Question: which of 11 crystals of space group P3m1 reaches an elastic constant C11 of 239 GPa, within 7 GPa? Candidates are taken one by one and calculated with PET-MAD-S 1.6 in UPET 0.3.1.

From previous calculations, the volumes per atom of the candidates are:

| candidate | volume per atom (Å³) |
|---|---|
| ZnHgSeS | 24.3 |
| TaSbC2 | 17.0 |
| Mg3Zn3SeS5 | 21.6 |
| ScAlIn4N6 | 14.5 |
| In6SbAs3P2 | 28.5 |
| Zn6BeHgS8 | 19.7 |
| Ti2AlRu | 15.9 |
| Si4SnPbC4 | 14.8 |
| ZrSi2C3 | 12.3 |
| PdPtPbSb | 21.5 |
| Al3PN2 | 13.2 |

The choice is guided by a trend seen earlier for crystals of space group P3m1. Those with a larger volume per atom mostly show a lower elastic constant C11. The search begins with ZnHgSeS, whose elastic constant C11 is 83 GPa. The value falls short, so the next choice is ScAlIn4N6, with a smaller volume per atom of 14.5 Å³. It comes out at 230 GPa. From the last two results, a straight line meets the target at a volume per atom of roughly 13.9 Å³. Among those left, Al3PN2 is nearest with 13.2 Å³, and its result is 238 GPa. Since this lies within the tolerance, the search ends with this crystal.